Finding a match in electron affinity among films with (11-20) faces

Among 12 films with (11-20) faces, I looked for one with an electron affinity of 3.7 eV, give or take 0.1 eV. Each candidate was calculated separately with r2SCAN in GPAW.

Earlier calculations give the following band gap for the candidates:

```
candidate        crystal structure             film  band gap (eV)
Al2InBP4(11-20)               P3m1            5.6 Å          0.582
Si4GeSn(11-20)                P3m1  8.1 Å, H-capped          1.412
MgZn2Se3(11-20)               P3m1            4.1 Å          3.012
BaNa2S2(11-20)               P-3m1            9.1 Å          2.969
YAlO3(11-20)                  R-3c            5.3 Å          4.626
Zr2HfS6(11-20)               P-3m1            9.4 Å          0.527
InBP2(11-20)                   R3m            3.6 Å          1.407
AlBN2(11-20)                  P3m1           10.0 Å          3.113
HgCdTe2(11-20)                P3m1            6.9 Å          1.765
GaAs(11-20)               wurtzite            8.1 Å          1.769
In2SbAs(11-20)                P3m1            8.9 Å          1.237
MgHgSe2(11-20)                 R3m            6.4 Å          1.815
```

What helps here is that, in earlier results for films with (11-20) faces, a larger band gap has mostly come with a smaller electron affinity. So the band gap can guide which one to check.

I started with Al2InBP4(11-20), which gives 4.7 eV.

That's too high, so next is a crystal with a larger band gap: HgCdTe2(11-20), at 1.765 eV. It gives 3.8 eV.

This one meets the target of 3.7 eV, so the search ends here after two runs.